This section looks for the strain along [010] under uniaxial stress at which the minimum direct gap of Mg2SiGeN4 (Pc) comes to 3.586 eV (to within 0.009 eV). The calculations use PBE in Quantum ESPRESSO. A run may be requested at -1.5, -0.75, 0, +0.75 and +1.5 %, but not at any other setting.

We begin at 0 %, which gives 3.549 eV. Too low, then. Since one run alone does not indicate the direction, we make a second at +0.75 % and obtain 3.503 eV. A straight line through the last two runs reaches the target at about −0.60 %. The nearest available setting is −0.75 %, which gives 3.591 eV. That is close enough to the target to count, and the search ends here.

All of the runs set out above are collected in the following table, in the order in which they were made.

| strain (%) | minimum direct gap (eV) |
|---|---|
| 0 | 3.549 |
| 0.75 | 3.503 |
| −0.75 | 3.591 |